The question was which pressure brings the lattice parameter a of Zr2HfNbO8 (P-4m2) to 3.5643 Å, give or take 0.0020 Å. I answered it with PBEsol runs in Quantum ESPRESSO. Keep in mind that the settings are limited to 0, 4, 8 and 12 GPa.

First I tried 12 GPa. The result was 3.5154 Å. The value is too low. From physics, pressure usually shortens the lattice parameters. So the next run uses 4 GPa. The result is 3.5473 Å. A straight line through the last two runs reaches the target at about -0.3 GPa. The nearest available setting is 0 GPa. It gave 3.5649 Å. This lies within the tolerance of the target. The search took three runs.